r2SCAN calculations in the unnamed plane-wave code, one candidate at a time, seek a maximum gap near the Fermi level of 1.33 eV (within 0.10 eV) among 13 germanium-doped crystals. Values of distance to the site's neighbours for the candidates, taken from earlier calculations:

<table>
<tr><th>candidate</th><th>crystal structure</th><th>defect</th><th>mean distance to neighbours (Å)</th></tr>
<tr><td>Cu2ZnSnS4</td><td>I-4</td><td>Ge-doped, cell of 32 atoms</td><td>2.5739</td></tr>
<tr><td>In4SeS5</td><td>C2</td><td>Ge-doped, cell of 40 atoms</td><td>2.5904</td></tr>
<tr><td>Zn2GaNO2</td><td>Cmc2_1</td><td>Ge-doped, cell of 36 atoms</td><td>1.8342</td></tr>
<tr><td>ScNbO4</td><td>P2/c</td><td>Ge-doped, cell of 48 atoms</td><td>1.9109</td></tr>
<tr><td>Al3As2P</td><td>P3m1</td><td>Ge-doped, cell of 24 atoms</td><td>2.4585</td></tr>
<tr><td>CdSiP2</td><td>I-42d</td><td>Ge-doped, cell of 32 atoms</td><td>2.3283</td></tr>
<tr><td>AlGaInP3</td><td>C2</td><td>Ge-doped, cell of 36 atoms</td><td>2.4246</td></tr>
<tr><td>Mg2InPN4</td><td>Pmn2_1</td><td>Ge-doped, cell of 64 atoms</td><td>1.8918</td></tr>
<tr><td>Al3InO6</td><td>R3</td><td>Ge-doped, cell of 40 atoms</td><td>2.0470</td></tr>
<tr><td>HfSnO4</td><td>P-42_1m</td><td>Ge-doped, cell of 24 atoms</td><td>1.9377</td></tr>
<tr><td>NiO</td><td>R-3m</td><td>Ge-doped, cell of 64 atoms</td><td>2.2008</td></tr>
<tr><td>GaAlN2</td><td>P3m1</td><td>Ge-doped, cell of 32 atoms</td><td>1.9617</td></tr>
<tr><td>LaGaO3</td><td>R-3c</td><td>Ge-doped, cell of 30 atoms</td><td>2.0033</td></tr>
</table>

Earlier results for germanium-doped crystals show that a larger distance to the site's neighbours mostly goes with a smaller maximum gap near the Fermi level. This guides the choice among the candidates.

Starting with Ge-doped GaAlN2 gives 2.76 eV. To bring the value down, Ge-doped CdSiP2 with a larger distance to the site's neighbours (2.3283 Å) is calculated next: 1.60 eV. By a straight line through the last two results, the target lies at a distance to the site's neighbours of about 2.4136 Å. Ge-doped AlGaInP3 (2.4246 Å) is nearest and yields 1.35 eV. With the result inside the tolerance of the target, this crystal is the one sought. The search took three runs.